### The defect formation energy of point defects in crystals that contain nitrogen and the choice of one crystal to match a target

The exercise asked which of 11 point defects in crystals that contain nitrogen had a defect formation energy of 4.404 eV, within 0.200 eV. The defect formation energy was calculated with MACE-MPA-0 in MACE 0.3.16, one candidate at a time. Earlier calculations had given the outward shift of the neighbours for every candidate. These values are collected in the following table.

| candidate | crystal structure | defect | mean outward shift of neighbours (Å) |
|---|---|---|---|
| HfTiN2 | C2 | Hf vacancy (site 3 of 3), cell of 35 atoms | 0.051 |
| HfTiN | Pmn2_1 | Ti vacancy, cell of 23 atoms | 0.086 |
| Al4InN5 | R3m | N vacancy (site 1 of 5), cell of 39 atoms | -0.084 |
| ScInN2 | P3m1 | Sc vacancy (site 2 of 3), cell of 35 atoms | 0.156 |
| GaAlN2 | P3m1 | Ga vacancy, cell of 35 atoms | 0.181 |
| Y3Sc4InN8 | Pm | Y-on-Sc antisite (site 3 of 4), cell of 32 atoms | 0.068 |
| Nb6CN2 | P-3m1 | N vacancy, cell of 35 atoms | 0.014 |
| HfTaCr4N6 | P3m1 | Hf-on-Ta antisite, cell of 48 atoms | 0.015 |
| ZrHfCN | P3m1 | N vacancy, cell of 35 atoms | 0.061 |
| Zr2SN2 | P6_3/mmc | N vacancy, cell of 29 atoms | 0.066 |
| Si5GeN8 | Pm | Si vacancy (site 4 of 5), cell of 27 atoms | 0.431 |

Earlier data on point defects in crystals that contain nitrogen showed a larger outward shift of the neighbours mostly paired with a higher defect formation energy. The next candidate was chosen with this in mind.

We began with the N vacancy in Zr2SN2 and obtained 3.137 eV.

The value lay below the target, so the search moved to a larger outward shift of the neighbours. For the Ti vacancy in HfTiN, with 0.086 Å, the calculation gave 3.385 eV.

Since the value was below the target, the search moved to a larger outward shift of the neighbours with the Sc vacancy in ScInN2, at 0.156 Å, which gave 5.992 eV.

The search was closed after three runs. Based on what had been computed and on the rule that steered the choice of candidates, an outward shift of the neighbours between 0.086 Å and 0.156 Å was expected for the wanted crystal. No untried candidate fell between those bounds. The result nearest to the goal was 3.385 eV, obtained for the Ti vacancy in HfTiN.